Target: a lattice thermal conductivity at 300 K of 4.45 W/(m K), within 1.00 W/(m K), among 12 crystals of three elements. Candidates are computed in turn with PBEsol in VASP. The transverse speed of sound of every candidate is known from earlier calculations and listed below.

| candidate | transverse speed of sound (km/s) |
|---|---|
| Zn2TeSe (P-4m2) | 2.125 |
| Zn4Te3S (P-43m) | 2.168 |
| AlGa2N3 (I-4m2) | 4.594 |
| ZnGeAs2 (I-42d) | 2.739 |
| SrMg2Bi2 (P-3m1) | 2.003 |
| LiNbO2 (P6_3/mmc) | 4.348 |
| LuCuS2 (P3m1) | 2.409 |
| LiZnSb (half-Heusler) | 2.376 |
| Na6SeS2 (I4/mmm) | 2.839 |
| GaAlN2 (P4/mmm) | 5.603 |
| LuSc3N4 (P-43m) | 2.878 |
| CdSnO3 (R-3) | 2.529 |

Since a higher transverse speed of sound has mostly meant a higher lattice thermal conductivity at 300 K for crystals of three elements in earlier results, the next candidate is picked by its transverse speed of sound.

The first candidate, AlGa2N3, gives 113.16 W/(m K). The result is too high. Next comes Zn2TeSe, whose transverse speed of sound is lower (2.125 km/s). It gives 12.55 W/(m K). To come down, the next choice is SrMg2Bi2, whose transverse speed of sound of 2.003 km/s is lower. It gives 4.24 W/(m K). The result for SrMg2Bi2, 4.24 W/(m K), lies close enough to 4.45 W/(m K). This took three runs.